A search among crystals that contain tin for a given shear modulus

The question here is which of 14 crystals that contain tin has a shear modulus of 48.1 GPa, within 2.0 GPa. The shear modulus is calculated one candidate at a time with PET-MAD-S 1.6 in UPET 0.3.1.

For each candidate, the mean nearest-neighbour distance is already known from previous calculations. The values are:

```
candidate              mean nearest-neighbour distance (Å)
Ag2SnTe2Se (Cmc2_1)                                 2.6886
GeSn (NiAs type)                                    2.9071
AgAuPd2Sn (P3m1)                                    2.6917
CdSnBiSb (I2_12_12_1)                               2.8521
Si4Ge6SnPb (Pmm2)                                   2.4446
MgSnN2 (R3m)                                        2.0446
Pd3Sn (Cu3Au type)                                  2.8316
ZnCuSn (Fmmm)                                       2.6484
Si5Sn7 (Pm)                                         2.5457
Si2GeSnO8 (C2/m)                                    1.8196
Ca4SnBi (P4mm)                                      3.2018
GeSn2Sb (Cm)                                        2.8114
CuAg2Sn (P3m1)                                      2.7470
AgAuPd6Sn4 (P-3m1)                                  2.7510
```

The choice of candidates is guided by earlier results for crystals that contain tin, in which a larger mean nearest-neighbour distance mostly came with a lower shear modulus. Starting with GeSn2Sb, we obtain a shear modulus of 20.1 GPa. To bring the value up, we go to a smaller mean nearest-neighbour distance. The candidate Si5Sn7, at 2.5457 Å, gives 29.1 GPa. From a linear estimate through the last two results, the target lies near a mean nearest-neighbour distance of 1.9848 Å. The closest remaining candidate is MgSnN2, at 2.0446 Å, which gives 64.2 GPa. Since the value is too high, the next candidate is Si4Ge6SnPb, with a larger mean nearest-neighbour distance of 2.4446 Å. Its result is 37.7 GPa. The search was stopped after four runs. Its rule, together with the values obtained, points to a mean nearest-neighbour distance somewhere between 2.0446 Å and 2.4446 Å, and no untried candidate lies there. The closest result was the one for Si4Ge6SnPb, which gave 37.7 GPa.